The aim is a crystal with a maximum zone-centre phonon frequency without LO shift of 465 cm⁻¹, within 7 cm⁻¹, chosen from 12 crystals that contain palladium. Candidates are calculated one by one with PET-OMat-S in UPET.

For every candidate the mean atomic mass is known in advance, as the following table shows.

```json
[
  {"candidate": "Mn3Ni2Pd", "structure": "P2/m", "mean atomic mass (u)": 65},
  {"candidate": "MnFeNi3Pd3", "structure": "Amm2", "mean atomic mass (u)": 76},
  {"candidate": "HfZnPd6", "structure": "P4/mmm", "mean atomic mass (u)": 110},
  {"candidate": "PdSiGe", "structure": "I-4m2", "mean atomic mass (u)": 69},
  {"candidate": "Zn2AuPdGe2", "structure": "R3m", "mean atomic mass (u)": 97},
  {"candidate": "PdIrSi", "structure": "P-62m", "mean atomic mass (u)": 109},
  {"candidate": "Fe2Pd3", "structure": "I4/mmm", "mean atomic mass (u)": 86},
  {"candidate": "Cr2CoPd", "structure": "P4/mmm", "mean atomic mass (u)": 67},
  {"candidate": "Ni3Pd2", "structure": "C2/m", "mean atomic mass (u)": 78},
  {"candidate": "FePd", "structure": "P3m1", "mean atomic mass (u)": 81},
  {"candidate": "Li2Pd", "structure": "P6/mmm", "mean atomic mass (u)": 40},
  {"candidate": "Mg6AuPd", "structure": "P4/mmm", "mean atomic mass (u)": 56}
]
```

For crystals that contain palladium, I know from earlier results that the maximum zone-centre phonon frequency without LO shift mostly falls as the mean atomic mass rises. Where I need a lower maximum zone-centre phonon frequency without LO shift, I pick a candidate whose mean atomic mass is higher.

1. For HfZnPd6, the first candidate, I find 198 cm⁻¹.
2. Since the value lies below the target, I choose a crystal with a lower mean atomic mass. This is Li2Pd (40 u), which gives 469 cm⁻¹.

This is close enough to the target of 465 cm⁻¹, so I stop here with this crystal after two runs.